Using r2SCAN in the unnamed plane-wave code, we searched among 11 films with (11-20) faces for one whose surface energy is 1.150 J/m², allowing a deviation of 0.100 J/m², and calculated the candidates one by one. For each of the candidates, the mean nearest-neighbour distance is available from previous calculations, as shown below.

\begin{tabular}{lrrr}
\hline
candidate & crystal structure & film & mean nearest-neighbour distance (Å) \\
\hline
V3Al2WC2(11-20) & P3m1 & 5.8 Å & 2.13 \\
Mg3ZnO4(11-20) & R-3m & 7.5 Å & 2.03 \\
HfNb2VC4(11-20) & R3m & 7.9 Å & 2.09 \\
In5P3N2(11-20) & R3m & 3.9 Å & 2.24 \\
Zn3Hg2S5(11-20) & R3m & 5.9 Å & 2.33 \\
MgSiO3(11-20) & R-3 & 9.4 Å & 1.77 \\
BN(11-20) & wurtzite & 12.8 Å & 1.52 \\
ZnBe3Te2S2(11-20) & R3m & 3.8 Å & 2.17 \\
Li2NbBiO6(11-20) & R-3 & 10.5 Å & 1.94 \\
ThAg2(11-20) & P6/mmm & 12.0 Å & 2.95 \\
Cd5SeS4(11-20) & R3m & 8.5 Å & 2.50 \\
\hline
\end{tabular}

Earlier results for films with (11-20) faces show that those with a larger mean nearest-neighbour distance mostly have a lower surface energy, and this was used to guide the choice of candidates.

We began with MgSiO3(11-20) and obtained a surface energy of 1.574 J/m². That was higher than wanted, so the search continued with Li2NbBiO6(11-20), which has a larger mean nearest-neighbour distance at 1.94 Å. Its result was 1.088 J/m². This brought the search to an end after two runs: Li2NbBiO6(11-20) gives 1.088 J/m², as close to 1.150 J/m² as required.